### Share of Si replaced by Ge required for a target density in ZrHfSi2O8 (I-4m2)

Task: find the share of Si replaced by Ge at which the density of ZrHfSi2O8 (I-4m2) reaches 5.813 g/cm³, within 0.030 g/cm³. Calculations with PBEsol in VASP answer this. Calculations can be set up at 0, 25, 50, 75 and 100 % and at no other settings.

Starting at 75 % gives 6.310 g/cm³. The value is above target. To find the direction, the next run is at 50 %: 6.148 g/cm³. The step moved toward the target but fell short, so 25 % is next: 5.982 g/cm³. The trend is correct but the target is not reached. At 0 %: 5.812 g/cm³. This is close enough to 5.813 g/cm³. The search is complete. By interpolation, the setting for exactly 5.813 g/cm³ is about 0.1 %.